### Picking out one of the crystals that contain strontium by its mean nearest-neighbour distance

Suppose we want a crystal with a mean nearest-neighbour distance of 2.740 Å, give or take 0.030 Å, among 13 crystals that contain strontium. We calculate the mean nearest-neighbour distance of the candidates one by one with MACE-MPA-0, using MACE.

To guide the search, we can use the mean atomic mass of each candidate, which is already known and given in the table.

```
candidate       structure  mean atomic mass (u)
SrCaTi2O6            Amm2                 31.94
BaSrCa2Sb2O          I4mm                 80.66
SrMgTe2            P4/mmm                 91.78
Sr2LaTaP4            C2/m                 77.37
Sr4ZrHfTi2O12        Pmm2                 45.40
Sr2HfFeO6           Fm-3m                 50.56
BaSr3Ta2In2O12       I4mm                 59.19
SrLi8CdB4O12         P2/m                 18.88
SrMg2As2            P-3m1                 57.21
SrLu2SnO6             R32                 65.23
BaSrO2               R-3m                 64.24
Sr2InSbN4            C2/m                 58.48
SrMgNb2O6          P4/mmm                 39.37
```

For crystals that contain strontium, earlier results show that the mean atomic mass and the mean nearest-neighbour distance mostly rise together, so that a higher mean atomic mass goes with a larger mean nearest-neighbour distance. We used this trend to pick the next candidate.

We begin the search with SrCaTi2O6 and obtain a mean nearest-neighbour distance of 2.034 Å. Since we are below the target, we look for a higher mean atomic mass. For SrLu2SnO6 it is 65.23 u, and the result is 2.086 Å. We need to bring the value up, so the next crystal should have a higher mean atomic mass. We pick SrMgTe2 (91.78 u) and get 3.208 Å. A linear estimate from the last two results points to a mean atomic mass of roughly 80.71 u. Among the crystals not yet calculated, BaSrCa2Sb2O is nearest at 80.66 u, and we obtain 2.839 Å. A straight line through the last two results puts the target at a mean atomic mass of about 77.68 u. Of the candidates left, Sr2LaTaP4 comes nearest, with 77.37 u, and it gives 2.747 Å. That matches the target of 2.740 Å, and so this crystal is the one sought. The search took five runs in total.